The aim is to find the biaxial strain in the (0001) plane at which Al2SbAs (P3m1) has a density of 4.06 g/cm³, to within 0.01 g/cm³. Calculations were carried out with PET-OMat-S in UPET 0.3.1. Only the following settings can be computed: -3, -2, -1 and 0 %.

At 0 %, the initial calculation yields 3.88 g/cm³. So far the value is too low. It is known that stretching a crystal usually lowers its density. The search therefore continues with -2 %, and the result is 4.00 g/cm³. The last two runs, joined by a straight line, point to approximately -3.0 %. At -3 %, the closest available setting, the value is 4.06 g/cm³. This value meets the target within the tolerance, and the search is therefore complete.

The complete set of runs, in the order in which they were made, is given in the following table.

| strain (%) | density (g/cm³) |
|---|---|
| 0 | 3.88 |
| -2 | 4.00 |
| -3 | 4.06 |